Among 11 crystals of space group P6_3/mmc, one with a minimum direct gap of 2.938 eV, within 0.100 eV, is sought. The minimum direct gap is calculated for one candidate after another with r2SCAN in VASP. Relaxation of the structures had been carried out beforehand with PBEsol. Values of the mean atomic mass are known for all candidates and are summarised below.

| candidate | mean atomic mass (u) |
|---|---|
| Si | 28 |
| TlBiS2 | 119 |
| AlAgO2 | 42 |
| MgCl2 | 32 |
| GaCuO2 | 41 |
| Mg4Ga2O7 | 27 |
| GaAgO2 | 52 |
| InAgO2 | 64 |
| Ge | 73 |
| Zr2SN2 | 49 |
| InTlS2 | 96 |

Earlier results for crystals of space group P6_3/mmc indicate that a higher mean atomic mass mostly comes with a smaller minimum direct gap, and the candidates are chosen with this in mind.

A minimum direct gap of 4.668 eV is obtained for the first candidate, MgCl2.

Too high a value is obtained, so the search moves to a higher mean atomic mass. For Ge, with 73 u, the result is 0.241 eV.

A straight line through the last two results places the target at a mean atomic mass of about 48 u. Of the remaining candidates, Zr2SN2 comes nearest (49 u) and gives 1.976 eV.

Linear estimation from the last two results gives a mean atomic mass of about 36 u. The nearest remaining candidate, GaCuO2 (41 u), is calculated and gives 2.147 eV.

No crystal was found. To reach 2.938 eV, a mean atomic mass between 32 u and 41 u would be required according to the results and the search rule, and no untried candidate has one. The value for GaCuO2, 2.147 eV, came closest.